Using PBEsol in VASP, I searched for the strain along [001] under uniaxial stress at which VWN2 (Amm2) has a density of 11.54 g/cm³, to within 0.02 g/cm³. The available runs cover -1.5, 0, +1.5 and +3 % and nothing in between.

My first calculation is at 0 %. It gives 11.76 g/cm³. At this point the value was too high, and it is known that stretching a crystal usually lowers its density. Following that, I tried +3 %, which gave 11.55 g/cm³. This lies close enough to the target of 11.54 g/cm³, and I stopped after two runs.